**Memo: which of the crystals of space group R3m meets the wanted mean nearest-neighbour distance**

The question is which of 12 crystals of space group R3m has a mean nearest-neighbour distance of 2.038 Å, within 0.030 Å. I calculate the mean nearest-neighbour distance with vdW-DF-cx in SIESTA 5.4.2, one candidate at a time. For each candidate I already have the mean atomic mass:

```json
[
  {"candidate": "InAlSb2", "mean atomic mass (u)": 96},
  {"candidate": "AlCuNCl", "mean atomic mass (u)": 35},
  {"candidate": "InGaZnO4", "mean atomic mass (u)": 45},
  {"candidate": "SrTiNi2P2", "mean atomic mass (u)": 52},
  {"candidate": "RbK3SeS4", "mean atomic mass (u)": 46},
  {"candidate": "GeSnSeS", "mean atomic mass (u)": 76},
  {"candidate": "HgPbTeSe", "mean atomic mass (u)": 154},
  {"candidate": "SrTiNi2Sb2", "mean atomic mass (u)": 83},
  {"candidate": "B4SbAs2P", "mean atomic mass (u)": 43},
  {"candidate": "SrTiNi2As2", "mean atomic mass (u)": 67},
  {"candidate": "SrTiNi2Bi2", "mean atomic mass (u)": 112},
  {"candidate": "GaSe", "mean atomic mass (u)": 74}
]
```

My choice follows a trend from earlier results for crystals of space group R3m: a higher mean atomic mass mostly means a larger mean nearest-neighbour distance. I began with SrTiNi2P2. Its mean nearest-neighbour distance comes out as 2.384 Å. That is too high, so the next candidate should have a lower mean atomic mass. I chose AlCuNCl, whose mean atomic mass is 35 u. It gives 2.031 Å. This is the crystal I was looking for, so the search ends here.